Goal: an elastic constant C44 of 55.1 GPa, within 7.0 GPa, among 13 crystals of space group P-3m1. Method PET-OMat-S, program UPET, one crystal per run.

Mean nearest-neighbour distance for each candidate, from earlier calculations:

| candidate | mean nearest-neighbour distance (Å) |
|---|---|
| Zr3Al2W3C4 | 2.2998 |
| PdRu4 | 2.6520 |
| CoIr2Si6 | 2.3807 |
| HfNbAlC | 2.3935 |
| ZnPb2Te2Se | 3.0173 |
| NiAg | 2.5752 |
| Co2CuAuSn2 | 2.6178 |
| Fe3Co4Ni2Ge3 | 2.4668 |
| VCrP2 | 2.3471 |
| MgPb2S3 | 2.8283 |
| ZrTaAlC | 2.3967 |
| NiWP2 | 2.3464 |
| ZrHfMoN3 | 2.2212 |

Earlier results for crystals of space group P-3m1 show that a larger mean nearest-neighbour distance mostly goes with a lower elastic constant C44. This guides the choice of candidates here.

1. Run 1, VCrP2: elastic constant C44 221.0 GPa.
2. Above target, so larger mean nearest-neighbour distance next: MgPb2S3, mean nearest-neighbour distance 2.8283 Å, gives 41.5 GPa.
3. To bring the result up, Co2CuAuSn2 is calculated next, with a smaller mean nearest-neighbour distance of 2.6178 Å. It gives 10.7 GPa.
4. Against the heuristic: Co2CuAuSn2 is further from the target. Mean nearest-neighbour distance is not all that counts. Continuing. To bring the result up, Fe3Co4Ni2Ge3 is calculated next, with a smaller mean nearest-neighbour distance of 2.4668 Å. It gives 26.9 GPa.
5. This is too low, so the next candidate has a smaller mean nearest-neighbour distance: CoIr2Si6, with 2.3807 Å. It gives 58.0 GPa.

That meets the target of 55.1 GPa, so this crystal is the one looked for. Stopped after five runs.